### Screening crystals that contain gallium for a specified Sommerfeld coefficient

The Sommerfeld coefficient of 10 crystals that contain gallium is calculated one candidate at a time, with PBEsol+DMFT in w2dynamics, until one reaches 3.817 mJ/(K²·mol of atoms) within 0.080 mJ/(K²·mol of atoms). Structures were relaxed beforehand with r2SCAN. The calculations assume a paramagnet at 600 K. For each candidate, the quasiparticle mass enhancement from earlier calculations is:

| candidate | mass enhancement |
|---|---|
| V2Ga (I4/mmm) | 1.4 |
| VGaNi2 (Heusler) | 1.4 |
| GaNi5P (P4/mmm) | 1.3 |
| Ga2CoIr (P4/mmm) | 1.6 |
| GaRh5P (P4/mmm) | 1.2 |
| VGaSe2 (R-3m) | 1.5 |
| VGa (Cmcm) | 1.4 |
| VMn2Ga (Heusler) | 3.3 |
| VMnGaNi (F-43m) | 1.5 |
| MnGa4 (Im-3m) | 1.7 |

The choice is guided by earlier results for crystals that contain gallium: a larger quasiparticle mass enhancement usually comes with a larger Sommerfeld coefficient.

Starting with Ga2CoIr gives a Sommerfeld coefficient of 2.231 mJ/(K²·mol of atoms). The value lies below the target, so MnGa4 is chosen for its larger quasiparticle mass enhancement, 1.7. It yields 3.792 mJ/(K²·mol of atoms). That is close enough to the target, and this crystal is the one looked for.